To identify which of 10 crystals of three elements reaches a maximum zone-centre phonon frequency without LO shift of 320 cm⁻¹, within 30 cm⁻¹, the candidates are calculated in turn with PBEsol in VASP.

The mean atomic mass of each candidate is already known and is listed below.

```
candidate,mean atomic mass (u)
TiSi3C4 (R3m),23
Zn2TeSe (P-4m2),84
LiLuO2 (I4_1/amd),53
Ga3AlN4 (R3m),37
Ag8SO3 (P-42m),79
CdSnP2 (P3m1),73
SrLi2Ga2 (I4/mmm),48
LiTaO3 (R3c),47
Sr2AsBr (R-3m),83
ZnWO4 (P2/c),52
```

The choice is guided by earlier results for crystals of three elements, in which those with a higher mean atomic mass mostly have a lower maximum zone-centre phonon frequency without LO shift.

LiTaO3 is calculated first and yields 907 cm⁻¹.

Too high a value is obtained, so the search moves to a higher mean atomic mass. For Sr2AsBr, with 83 u, the result is 158 cm⁻¹.

A mean atomic mass of about 75 u is estimated for the target by a straight line through the last two points. CdSnP2, with 73 u, comes nearest and yields 325 cm⁻¹.

For CdSnP2, the result of 325 cm⁻¹ meets the target of 320 cm⁻¹. The search required three runs.